The Debye temperature of crystals of three elements: a search for a wanted value

Which of these 13 crystals of three elements has a Debye temperature of 437 K, within 2 K? To find out, we calculate the Debye temperature candidate by candidate, with MEAM in LAMMPS.

The following table shows the mean atomic mass for all candidates, taken as known.

```
candidate  structure  mean atomic mass (u)
FeCo2Ni2      I4/mmm                  58.2
MnFe3Ni12     P4/mmm                  57.9
FeCo2Ni2        C2/m                  58.2
MnCo3Ni          R3m                  58.1
MnCoNi6       P4/mmm                  58.3
Fe3CoNi2      P4/mmm                  57.3
MnFeCo6        Fm-3m                  58.0
MnFe2Ni3        P2/m                  57.1
Mn2FeNi5        Pmmm                  57.4
FeCoNi6         Pmm2                  58.4
Mn2CoNi5        Pmmm                  57.8
MnFe2Co3        Cmmm                  57.2
FeCo3Ni          R3m                  58.3
```

Earlier results for crystals of three elements show that those with a higher mean atomic mass mostly have a higher Debye temperature. We use this to guide the choice of candidates.

Our starting candidate is MnFeCo6. Its Debye temperature turns out to be 453 K.

This is too high, so we turn to a crystal with a lower mean atomic mass: Mn2CoNi5, whose mean atomic mass is 57.8 u. It gives 436 K.

With this, the target of 437 K is met, and the search among the crystals ends.